The aim is a lattice parameter a of 4.009 Å (tolerance 0.008 Å) for AlAs (wurtzite), to be reached by adjusting the share of As replaced by P. All runs are carried out with UPET 0.3.1 at the PET-OMat-S level. Calculations are available only at the settings 0, 25, 50, 75 and 100 %.

The search is begun at 75 %, where 3.929 Å is found. Too low a value is obtained, and with one run alone the direction cannot be judged. A second run at 50 % gives 3.967 Å. A linear estimate from the last two results places the target near 22 %. The closest setting available is 25 %, which yields 4.008 Å. The result agrees with the target, 4.009 Å, to within the tolerance. The search is therefore stopped.